Control of lattice parameter a in MgSe (zinc blende) by share of Mg replaced by Be

We determine the share of Mg replaced by Be at which the lattice parameter a of MgSe (zinc blende) reaches 5.7219 Å to within 0.0400 Å, using PBEsol calculations in VASP 6.6.1. No settings other than 0, 25, 75 and 100 % were included in the calculations.

An initial run at 100 % yields 5.1345 Å. Because the first run, performed at the limiting setting, fell short of the target, the search is confined to one side, and 75 % is evaluated next, yielding 5.3463 Å. A linear estimate from the two latest runs gives approximately 31 %. Running at the nearest available setting, 25 %, yields 5.7350 Å. Agreement with 5.7219 Å is thus achieved within the tolerance, concluding the search after three runs.